With r2SCAN+rVV10 in VASP 6.6.1, the formation energy of 13 crystals that contain zinc is calculated in turn to find one within 0.06 eV/atom of -0.30 eV/atom.

The table lists the known mean atomic mass of every candidate.

| candidate | mean atomic mass (u) |
|---|---|
| ZnGeN2 (P-6m2) | 41.5 |
| MgZn2Sn3O6 (P4mm) | 50.6 |
| ZnSn3O4 (P4mm) | 60.7 |
| Zn2CrSe4 (P-42m) | 71.2 |
| ZrZnAg2 (Heusler) | 93.1 |
| Mg2ZnCdSeS3 (Cm) | 50.2 |
| ZnSe (zinc blende) | 72.2 |
| ZnBeS2 (P3m1) | 34.6 |
| CaZnGeSb2 (P-6m2) | 84.3 |
| CaZnGeBi2 (P-6m2) | 119.2 |
| Ti4ZnPbN2 (P-6m2) | 61.5 |
| ZnMoO4 (C2/c) | 37.6 |
| CaZnGeAs2 (P-6m2) | 65.6 |

In earlier results for crystals that contain zinc, mean atomic mass and formation energy mostly rise together, a higher mean atomic mass coming with a higher formation energy. The next candidate is chosen accordingly.

Calculated first, ZnMoO4 gives -2.02 eV/atom. The value is too low, so CaZnGeSb2 is tried next for its higher mean atomic mass of 84.3 u. It gives -0.29 eV/atom. Being close enough to -0.30 eV/atom, this crystal ends the search.